The question was which strain along [001] under uniaxial stress brings the volume per atom of Ga4SbAs3 (Cm) to 23.81 Å³, give or take 0.03 Å³. I answered it with N12 runs in VASP 6.6.1. The calculations can only be done at -1.5, 0, +1.5 and +3 %, so those are the values to pick from.

At 0 %, the result was 24.00 Å³. The value is too high. From physics, stretching a crystal usually gives it more volume. So the next run uses -1.5 %. The result is 23.80 Å³. This lies within the tolerance of the target. The search took two runs.